### Search over biaxial strain in the (010) plane for a chosen mean nearest-neighbour distance of NiPtSiGe (Pm)

For NiPtSiGe (Pm), the biaxial strain in the (010) plane that gives a mean nearest-neighbour distance of 2.378 Å, within 0.001 Å, is sought with PBE calculations in VASP. Available settings for runs: -1.5, -1, -0.5 and 0 %, and none in between.

At −0.5 %, the result is 2.381 Å. Because stretching a crystal usually moves its atoms apart, a value that is too high points to −1.5 %. That setting gives 2.375 Å. A straight line through the last two runs reaches the target at about −1.00 %. The nearest available setting, −1 %, gives 2.378 Å. This is within tolerance of the target, 2.378 Å, and the search ends after three runs.